For In2O3 (R-3c), we are looking for the biaxial strain in the (0001) plane that gives a density of 6.88 g/cm³ within 0.01 g/cm³. Each run is a CHGNet 0.3.0 calculation in the chgnet package. Only -1.5, 0, +1.5 and +3 % are open to us as settings for the runs.

First up is the run at 0 %, which gives 6.96 g/cm³. So far the result is too high. Since stretching a crystal usually lowers its density, we moved to +1.5 % next, and that gave 6.88 g/cm³. That is within the tolerance, so the search ends here after two runs.